The question addressed here is what strain along [001] under uniaxial stress gives Al3SbAs2 (I-4m2) a uniaxial stress of -0.50 GPa, allowing a deviation of 0.10 GPa. It is answered by calculations with r2SCAN in the unnamed code. Runs can be carried out at -1.5, -0.75, +0.75 and +1.5 % and at no other settings.

At -1.5 %, the initial calculation yields -1.04 GPa.

So far the value is too low. It is known that more stretching needs more tensile stress. The search therefore continues with +0.75 %, and the result is 0.55 GPa.

A linear estimate from the last two results places the target near -0.74 %, so the next run is made at -0.75 %, yielding -0.53 GPa.

The tolerance is satisfied with this run, which concludes the search after three runs.